**Finding the biaxial strain in the (001) plane at which HfTiO4 (C2/m) reaches a target effective electron mass**

At which biaxial strain in the (001) plane does the effective electron mass of HfTiO4 (C2/m) reach 2.734 mₑ, within 0.030 mₑ? We answer this with PBEsol calculations in the unnamed code. Only a fixed set of settings can be used. These are 0, +1.5, +3 and +4.5 %.

At 0 %, the first run gives 2.100 mₑ. The first run already sat at an end of the range and came out too low. So the search can only move in one direction. We try +3 % next. It gives 2.504 mₑ. We draw a straight line through the last two results. It meets the target near +4.7 %. We run at +4.5 %, the closest setting, and get 2.730 mₑ. This meets the target. The search is over after three runs.